## Finding the thickness of a film with (111) faces that gives Pt (fcc) a wanted work function

Our aim is to tune the thickness of a film with (111) faces until the work function of Pt (fcc) equals 5.798 eV within 0.006 eV, with every step computed using PBEsol in Quantum ESPRESSO. In answering it, we can draw only on calculations at 6.8, 11.4, 15.9 and 20.5 Å, the settings at which runs are possible.

The search opens with a run at 15.9 Å, and the result is 5.809 eV. The value so far lies above the target. Since one run cannot show the direction to go, we try 11.4 Å next and obtain 5.822 eV.

The direction proved wrong, so we go to the other side, to 20.5 Å, where the result is 5.794 eV. Since this is within the tolerance, no further runs are needed, and the search ends after three runs.

The table below lists all of the runs described above, in the order in which they were made.

```
thickness (Å),work function (eV)
15.9,5.809
11.4,5.822
20.5,5.794
```